## A hunt through crystals with the cubic perovskite structure that contain oxygen for a given longitudinal speed of sound

Among 10 crystals with the cubic perovskite structure that contain oxygen, we search for one with a longitudinal speed of sound of 5.783 km/s, within 0.040 km/s, calculating each candidate in turn with PBE in CP2K 2026.2. The following table gives the known mean atomic mass of each candidate.

```
candidate,mean atomic mass (u)
BaZrO3,55.31
HfPbO3,86.74
CaZrO3,35.86
SrTaO3,63.31
BaVO3,47.25
BaTaO3,73.26
BaNbO3,55.65
SrHfO3,62.82
BaMoO3,56.26
PbTiO3,60.61
```

For crystals with the cubic perovskite structure that contain oxygen, earlier results link the two properties in opposite directions: where the mean atomic mass is higher, the longitudinal speed of sound is mostly lower. That pattern steers the search. BaNbO3 goes first, with a longitudinal speed of sound of 6.678 km/s. That is too high, so we pick a crystal with a higher mean atomic mass: BaTaO3, with 73.26 u. It gives 5.925 km/s. Too high. We turn to HfPbO3, whose mean atomic mass is higher at 86.74 u, and obtain 5.348 km/s. The search rule and the data collected over three runs agree on where to look: a mean atomic mass between 73.26 u and 86.74 u. The list of untried candidates, however, holds nothing in that interval, and the search ends there. Of all the crystals tested, BaTaO3 comes closest, with 5.925 km/s.